At what pressure does Zn2Sn3O8 (C2/m) have a density of 6.28 g/cm³, within 0.01 g/cm³? This is determined by calculation, using PBE+D3(BJ) in CP2K. For this study, calculations are possible at 0, 1.5, 3 and 4.5 GPa and at no other setting.

A first calculation at 0 GPa yields 6.11 g/cm³. The value so far is too low. Since pressure raises the density, the next setting is 1.5 GPa, on the side this indicates. It gives 6.20 g/cm³.

On a linear estimate the target lies at roughly 2.8 GPa, so the next run was at 3 GPa. It gives 6.28 g/cm³. This meets the target of 6.28 g/cm³ within tolerance. The search is complete after three runs.

The table below lists each run in turn, from first to last.

```
pressure (GPa)	density (g/cm³)
0	6.11
1.5	6.20
3	6.28
```